Adjusting biaxial strain in the (0001) plane to reach a given strain normal to the plane in InAg2Sn (P3m1)

Task: find the biaxial strain in the (0001) plane at which the strain normal to the plane of InAg2Sn (P3m1) reaches -0.7 %, within 0.1 %. Calculations with PBEsol in the unnamed plane-wave code answer this. Calculations can be set up at -1.6, -0.8, +0.8 and +1.6 % and at no other settings.

Run 1 is at +1.6 %: -1.6 %.

The value is too low. Since a crystal that is stretched in a plane usually gets thinner across it, the next run uses +0.8 %, which gives -0.7 %. With this result inside the tolerance, the search ends. It took two runs.